The volume per atom of Ir (fcc) as a function of the pressure

We want to find the pressure at which the volume per atom of Ir (fcc) reaches 13.924 Å³, within 0.020 Å³. To answer this, we run r2SCAN calculations in GPAW. For this question, results are available only for 0, 4, 8 and 12 GPa.

At 0 GPa, the first calculation yields 14.232 Å³. We know that pressure lowers the volume per atom. With the current value too high, this points to 4 GPa as the next setting, and the run there gives 14.080 Å³. A linear estimate from the last two runs points to about 8.1 GPa. The nearest setting we can use is 8 GPa, and it gives 13.937 Å³. That lies close enough to the target of 13.924 Å³, and the search is complete after three runs.